# Choice of biaxial strain in the (001) plane for a set in-plane stress of BAs (zinc blende)

The question is at which biaxial strain in the (001) plane the in-plane stress of BAs (zinc blende) reaches -10.5 GPa, within 0.9 GPa. Calculations with PBE in GPAW answer it. Runs are available only at the following settings: -3, -1.5, +1.5 and +3 %.

The first run, at +3 %, gives 8.1 GPa.

The result up to now is too high. The relevant fact is that more stretching needs more tensile stress. This points toward +1.5 %. At +1.5 % the value is 4.3 GPa.

The last two runs define a straight line. It meets the target at about -4.3 %. At -3 %, the nearest setting, the value is -10.2 GPa.

The tolerance is met. The search is complete after three runs.